Effect of thickness of a film with (10-10) faces on the band gap of ZnO (wurtzite)

Target: a band gap of 2.9 eV for ZnO (wurtzite), within 0.1 eV. Setting varied: thickness of a film with (10-10) faces. Method: HSE06@PBE in GPAW. Structure relaxation was done with PBE prior to the calculations listed here. The data set covers 5.7, 8.5, 11.4 and 14.2 Å and no other settings.

Run 1 is at 11.4 Å. The result is 2.5 eV. The result is below the target. A second run at 8.5 Å shows the direction. It gives 2.6 eV. The last step went the right way but not far enough. The next run is at 5.7 Å, further on. It gives 3.0 eV. The target is met within the tolerance. The search ends after three runs.

The runs are listed here in the order they were made.

\begin{tabular}{lr}
\hline
thickness (Å) & band gap (eV) \\
\hline
11.4 & 2.5 \\
8.5 & 2.6 \\
5.7 & 3.0 \\
\hline
\end{tabular}